Using r2SCAN in VASP, we search for the pressure that brings the density of Mg2Pb (antifluorite) to 5.5 g/cm³, accepting any result within 0.1 g/cm³. Only the settings 0, 2, 4 and 8 GPa are available for runs.

A first run at 0 GPa yields 5.3 g/cm³. Our current value was too low. Physics helps here: pressure raises the density. That fixes the side of the next setting, 4 GPa, and the run there gave 5.8 g/cm³.

From a linear estimate through the last two points, the target lies near 1.6 GPa. We ran the closest available setting, 2 GPa, and obtained 5.6 g/cm³. The value is within the tolerance, and we stopped the search at this point, after three runs in total.